This brief records a search among 8 crystals of two elements for an electronic permittivity of 8.3 (tolerance 0.2). Each candidate is calculated in turn with VASP at the PBEsol+D3(BJ) level.

The band gap of each candidate is known from earlier calculations and is listed below.

\begin{tabular}{lrr}
\hline
candidate & structure & band gap (eV) \\
\hline
AlP & wurtzite & 1.801 \\
AlP & zinc blende & 1.404 \\
GaP & zinc blende & 1.407 \\
CaO & rock salt & 3.510 \\
La2O3 & P-3m1 & 3.779 \\
RbBr & CsCl type & 4.284 \\
TeO3 & R-3c & 1.410 \\
BN & wurtzite & 4.924 \\
\hline
\end{tabular}

Previous calculations on crystals of two elements show that a lower electronic permittivity is mostly found together with a larger band gap. The next candidate is chosen with this in mind. For the first candidate, BN, the electronic permittivity comes out as 4.6. Since the value falls short of the target, the next candidate has a smaller band gap. This is CaO (3.510 eV), which yields 3.9. For CaO, the result departs from the target despite the trend, which indicates that factors other than band gap play a part. The search goes on. Since the value falls short of the target, the next candidate has a smaller band gap. This is AlP (zinc blende) (1.404 eV), which yields 8.3. Since the value is sufficiently close to the target of 8.3, this is the crystal that was being looked for. The search required three runs.